## Tuning the band gap of ZnTe (zinc blende) by biaxial strain in the (001) plane

We look for the biaxial strain in the (001) plane that brings the band gap of ZnTe (zinc blende) to 1.968 eV, to within 0.010 eV, with HSE06@PBE calculations run in GPAW 26.7.0. Before the property calculations, each structure was relaxed with PBEsol. The available settings are 0, +0.75, +1.5 and +2.25 %, and no others.

Starting point: 0 %, giving 2.202 eV.

The first run used an end setting of the range and its result was too high, so only settings on one side remain. The next is +0.75 %, which gives 2.123 eV.

A linear estimate based on the last two runs gives about +2.22 %. The closest setting available is +2.25 %, with 1.971 eV.

The result is close enough to 1.968 eV, and the search ends here.

The following table gives every run described above, listed in the order of execution.

```
strain (%)  band gap (eV)
0                   2.202
0.75                2.123
2.25                1.971
```